This search varies the biaxial strain in the (001) plane for YHg (CsCl type). The target is a volume per atom of 25.226 Å³, give or take 0.040 Å³. The calculations use r2SCAN in VASP. We can run at -2, -1, 0, +1 and +2 %. No other settings are possible.

A run at 0 % comes first. It gives 25.457 Å³.

The value so far is too high. We know that stretching a crystal usually gives it more volume. This points to -2 % as the next setting. It gives 25.094 Å³.

A linear estimate from the last two runs points to about -1.3 %. We run at -1 %, the closest setting available. The result is 25.250 Å³.

This falls within the tolerance of the target value, 25.226 Å³. The search ends after three runs.